At which pressure does the density of CuBiH4 (Cmmm) reach 6.62 g/cm³, within 0.04 g/cm³? This is answered with optB88-vdW calculations in SIESTA. The available settings are 0, 2, 4 and 8 GPa. Runs at other values are not possible.

We start at 8 GPa and obtain 7.48 g/cm³.

Current value: too high. Because pressure raises the density, the search moves toward 2 GPa. Result: 6.88 g/cm³.

From the last two results, a straight line meets the target at roughly -0.6 GPa. The run at 0 GPa, the closest available, gives 6.64 g/cm³.

Since this lies within the tolerance, the setting is accepted and the search ends.